The question is which of 15 crystals of two elements has a minimum direct gap of 0.89 eV, within 0.20 eV. We calculate the minimum direct gap for one candidate at a time, with HSEsol in VASP 6.6.1. All structures come from a preceding relaxation carried out with PBEsol. Each candidate is listed below with its mean atomic mass, which is known in advance.

| candidate | mean atomic mass (u) |
|---|---|
| BSb (zinc blende) | 66.28 |
| HgTe (P3_221) | 164.09 |
| Sb2O3 (Pccn) | 58.30 |
| HfO2 (Pca2_1) | 70.16 |
| Na2S (antifluorite) | 26.01 |
| GaP (wurtzite) | 50.35 |
| SiO2 (P6_222) | 20.03 |
| Bi2O3 (R-3c) | 93.19 |
| SnO2 (P3_221) | 50.24 |
| Na3Bi (P6_3/mmc) | 69.49 |
| BiCl3 (ReO3 type) | 78.83 |
| SiGe (Pm) | 50.36 |
| Al2O3 (C2/m) | 20.39 |
| Li2Se (antifluorite) | 30.95 |
| SrCl2 (Pnnm) | 52.84 |

The choice is guided by earlier results for crystals of two elements. In those, crystals with a higher mean atomic mass mostly show a smaller minimum direct gap. We start with BiCl3 and obtain a minimum direct gap of 1.55 eV. Too high. The next candidate should have a higher mean atomic mass, so we take Bi2O3, whose mean atomic mass is 93.19 u. Result: 3.57 eV. Against expectation, the value for Bi2O3 moved away from the target. We keep in mind that the mean atomic mass is only a rough guide and carry on. Since we are above the target, we move to a higher mean atomic mass. HgTe, at 164.09 u, gives 0.89 eV. That meets the target of 0.89 eV, so the search stops with this crystal.